### Search over biaxial strain in the (10-10) plane for a target minimum direct gap of BN (wurtzite)

This section finds the biaxial strain in the (10-10) plane giving BN (wurtzite) a minimum direct gap of 8.212 eV, within 0.030 eV, using PBEsol calculations in Quantum ESPRESSO 7.5. Calculations are available only at -3.6, -2.4, -1.2 and 0 %.

The first run, at 0 %, gives 8.263 eV.

Result of the first run, at an extreme setting: too high. Settings on one side are therefore excluded, and -1.2 % is run next. It gives 8.198 eV.

This value meets the target within the tolerance, and the search is finished after two runs.